## Finding the biaxial strain in the (001) plane that gives Al3CuP2Se2 (P-4m2) the wanted mean nearest-neighbour distance

This entry tracks the search for the biaxial strain in the (001) plane that brings the mean nearest-neighbour distance of Al3CuP2Se2 (P-4m2) to 2.3761 Å, within 0.0009 Å, using PBEsol calculations in Quantum ESPRESSO. Runs exist for -1, 0, +1 and +2 % and for no other settings.

Starting at 0 %, we get 2.3702 Å. The value so far is too low. Since stretching a crystal usually moves its atoms apart, the next setting to try is +2 %, which gives 2.3826 Å. Going by a straight line through the last two runs, the target should be at about +1.0 %. Running at the nearest setting, +1 %, gives 2.3764 Å. This is close enough to the target of 2.3761 Å, and the search ends after three runs.